For MgCdS2 (P3m1), we vary the strain along [0001] under uniaxial stress until the band gap matches 1.840 eV to within 0.007 eV, calculated with PBEsol in FLEUR MaX-R8.1. Only the settings -1.5, 0, +1.5 and +3 % are admissible for the calculations.

The search begins at -1.5 %, with a result of 1.929 eV. The first run used a setting at one end of the available range and gave a value above the target, so only settings on one side remain. The next run, at 0 %, gives 1.893 eV. The result moved toward the target without reaching it. A run further on, at +3 %, returns 1.783 eV. The last two results, joined by a straight line, meet the target at roughly +1.4 %. At +1.5 %, the nearest setting, the calculation yields 1.844 eV. This value falls inside the tolerance, which concludes the search.